We want the strain along [100] under uniaxial stress at which KHF2 (I4/mcm) has a transverse strain of 0.468 %, to within 0.050 %, and we find it with PBE calculations in VASP 6.6.1. Results can be obtained for -1.5, -0.75, +0.75 and +1.5 % and nothing in between.

The search opens at +1.5 %, with a result of -0.429 %. With the current value too low, we can use a simple physical fact. A crystal that is stretched in one direction usually shrinks across it. Following this, the search moves to +0.75 % and obtains -0.218 %.

On a straight line through the last two points, the target sits at about -1.69 %. The closest setting available is -1.5 %, with a result of 0.474 %. That is close enough, and the search ends.